### Matching a target effective hole mass among crystals that contain nitrogen

The effective hole mass of 11 crystals that contain nitrogen is not yet known. One with 0.082 mₑ, within 0.020 mₑ, is wanted. They are calculated one at a time with PBE+D3(BJ) in the unnamed plane-wave code.

The band gap of each candidate is known from earlier calculations. The table lists it.

```
candidate  structure  band gap (eV)
HfPbN2          P3m1            1.0
TiPbN2          P3m1            0.4
InB5P3N3        Amm2            0.4
GaB3P2N2        Pmm2            0.5
GaB5P3N3        Amm2            0.5
AlB3P2N2        Pmm2            0.6
AlB5P3N3        Amm2            0.5
SiGeN2          P3m1            1.5
ZrPbN2          P3m1            0.9
B4PN3          P-6m2            0.3
AlB3PN3         Pmm2            1.5
```

Among crystals that contain nitrogen, those with a larger band gap mostly have a larger effective hole mass. Earlier results show this. The search uses it. The first calculation, for InB5P3N3, gives 0.141 mₑ. This is above the target. A candidate with a smaller band gap is needed, and B4PN3 (0.3 eV) is chosen. It gives 0.072 mₑ. This is the crystal that was sought. The search ends.